For Al4AsP3 (Amm2), we search for the biaxial strain in the (001) plane that gives a mean nearest-neighbour distance of 2.3663 Å, with a tolerance of 0.0010 Å. The calculations use PET-OMat-S in UPET. Runs can only be done at the following settings: -3.6, -2.4, -1.2 and 0 %.

The first setting is -2.4 %, which gives 2.3762 Å. We know that stretching a crystal usually moves its atoms apart. With the current value too high, that points towards -3.6 %, and the run there gives 2.3663 Å. This is within the tolerance of the target, so the search stops here.